Search over pressure for a target volume per atom in HfSi (NiAs type)

This search looks for the pressure at which HfSi (NiAs type) has a volume per atom of 19.531 Å³, within 0.050 Å³. Each run uses PBE in Quantum ESPRESSO 7.5. Runs are available only at 0, 1.5, 3, 4.5 and 6 GPa.

Starting at 0 GPa, the calculation gives 20.152 Å³. The last result was too high. The next setting was chosen on the side indicated by a known effect. That effect is that pressure lowers the volume per atom. With 1.5 GPa, the value is 19.884 Å³. A linear estimate from the last two runs puts the target near 3.5 GPa. The closest setting is 3 GPa, which gives 19.631 Å³. The step went the right way. It did not reach the target, so 4.5 GPa is next. It gives 19.393 Å³. The settings 3 GPa and 4.5 GPa are neighbours. The target of 19.531 Å³ lies between their results. Neither result is within the tolerance. The closer one is 3 GPa, with 19.631 Å³. A straight line between the two results reaches the target at about 3.6 GPa.